Search over biaxial strain in the (001) plane for a target maximum zone-centre phonon frequency without LO shift in W3MoO12 (Pmm2)

This entry records the search for the biaxial strain in the (001) plane at which the maximum zone-centre phonon frequency without LO shift of W3MoO12 (Pmm2) reaches 968.35 cm⁻¹, within 5.00 cm⁻¹. Each run is a PET-MAD-S 1.6 calculation performed in UPET 0.3.1. Calculations are available only at the following settings: -1.6, -0.8, 0, +0.8 and +1.6 %.

At 0 %, the initial calculation yields 1017.25 cm⁻¹.

The result lies above the target. To establish the direction of the trend, a second run is performed at +1.6 %, with the result 967.38 cm⁻¹. The result is within the tolerance, so no further run is needed. In total, two runs were made.